The mean nearest-neighbour distance of TlGeN2 (P6_3/mmc) should come to 1.893 Å (tolerance 0.001 Å). The pressure is varied, and each setting is calculated with PET-MAD-S 1.6 in UPET. Calculations are limited to 0, 1.5, 3 and 6 GPa.

At 0 GPa the result is 1.900 Å.

Current value too high. As pressure usually brings the atoms closer together, 3 GPa is the setting to try now. It gives 1.888 Å.

A straight line through the last two runs reaches the target at about 1.7 GPa. The nearest available setting is 1.5 GPa, which gives 1.893 Å.

That is within the tolerance of the target, so the search stops here.

All runs described above are listed below in the order they were made.

```
pressure (GPa)  mean nearest-neighbour distance (Å)
0                                             1.900
3                                             1.888
1.5                                           1.893
```